## Setting the lattice parameter a of ZnNiSn2 (P-3m1) by pressure

The lattice parameter a of ZnNiSn2 (P-3m1) depends on the pressure. Target: 4.0368 Å, tolerance 0.0050 Å. Each run is an LDA calculation in CP2K 2026.2. The calculations cover 0, 2.5, 5 and 7.5 GPa. No other settings are available.

Start at 0 GPa. Result: 4.1304 Å. The last result was too high. The next step follows because pressure usually shortens the lattice parameters. It is 2.5 GPa, which gives 4.0953 Å. A straight line through the last two runs reaches the target at about 6.7 GPa. The nearest available setting is 7.5 GPa. It gives 4.0361 Å. This falls within the tolerance, and the search is done.